# Screening crystals that contain oxygen by net spin moment per atom

Here the search runs over crystals, not settings: 13 crystals that contain oxygen, each calculated in turn with RPBE in GPAW, until one has a net spin moment per atom of 0.640 μB within 0.020 μB. The structures used here come from an earlier relaxation with PBEsol, a different method.

Here is the density of states near the Fermi level of each candidate, as found in earlier calculations.

| candidate | structure | DOS within 0.2 eV of the Fermi level (states/eV per atom) |
|---|---|---|
| LaFeO3 | cubic perovskite | 0.48 |
| VCuSeO | Pmm2 | 0.55 |
| HfRuPb2O6 | I4/m | 0.29 |
| MnCoO3 | R-3 | 0.62 |
| Co3Sn2SeO | R3m | 0.41 |
| HfFe2PbO6 | R32 | 0.47 |
| NbRuPb2O6 | I4/m | 0.33 |
| RuGePb2O6 | I4/m | 0.44 |
| BaHfFe2O6 | R32 | 0.48 |
| TiTaO4 | Cmmm | 0.52 |
| Sr2HfRuO6 | C2/m | 0.27 |
| RuSnPb2O6 | I4/m | 0.45 |
| BiFeO3 | R3m | 0.55 |

For crystals that contain oxygen, earlier results suggest that the net spin moment per atom is mostly larger when the density of states near the Fermi level is higher. We let this guide the search.

First comes HfFe2PbO6: 0.609 μB.

This lies below the target. A crystal with a higher density of states near the Fermi level comes next, namely BaHfFe2O6 (0.48 states/eV per atom), and the result is 0.629 μB.

This is the crystal we were looking for.